ReSnTe2Se2 (Pm): the pressure that gives a lattice parameter a of 5.736 Å within 0.010 Å is sought. Each run uses rev-vdW-DF2 in CP2K 2026.2. Only 0, 1.5, 3 and 4.5 GPa are open for calculation.

Run 1: 0 GPa, result 6.029 Å. As pressure usually shortens the lattice parameters, a value that is too high calls for a step toward 3 GPa. That run gives 5.801 Å.

A straight line through the last two runs reaches the target near 3.9 GPa. Nearest available setting 4.5 GPa gives 5.729 Å. The target is met within tolerance after three runs. No further runs.